**Which biaxial strain in the (0001) plane gives WMoSe4 (P-6m2) the right minimum direct gap**

At which biaxial strain in the (0001) plane does WMoSe4 (P-6m2) reach a minimum direct gap of 1.233 eV, within 0.007 eV? We answer that by running GFN1-xTB calculations in tblite. We can only run it at 0, +0.5, +1 and +1.5 %, so those are the settings to pick from.

First try: 0 %, which gives 1.284 eV. Too high on the first try, and that was at the end of the range, so there is nothing further in that direction. We go to +0.5 %, which comes out at 1.235 eV. This result meets the target within the tolerance, and with two runs made, we're finished.